**Finding the pressure that gives KLaSn2O6 (P4/mmm) a chosen density**

Here we look for the pressure at which the density of KLaSn2O6 (P4/mmm) equals 6.71 g/cm³, within 0.02 g/cm³, based on PBEsol calculations in Quantum ESPRESSO 7.5. Runs are available only at the following settings: 0, 2.5, 5, 7.5 and 10 GPa.

At 0 GPa, the starting point, the result is 6.35 g/cm³. Going to 2.5 GPa is the natural next step, because the value is too low and pressure raises the density. The run at 2.5 GPa gives 6.44 g/cm³. A linear estimate based on the last two runs suggests 10.0 GPa. Since 10 GPa is the nearest setting available, that is where the next run goes. It gives 6.71 g/cm³. The result lies within the tolerance, and the search is finished.